To find the biaxial strain in the (0001) plane that gives Ga2SeS (R3m) a mean nearest-neighbour distance of 2.409 Å (within 0.001 Å), we ran a series of rev-vdW-DF2 calculations in VASP 6.6.1. Only the settings -1, 0, +1 and +2 % can be used here, so any value in between has to be judged from these runs.

The first run, at 0 %, gives 2.417 Å.

The current value is too high, and stretching a crystal usually moves its atoms apart. This points to -1 % as the next setting. The run gives 2.408 Å.

This falls inside the tolerance, so no further runs are needed. In total the search took two runs.

For reference, interpolating between the runs puts exactly 2.409 Å at about -0.89 %.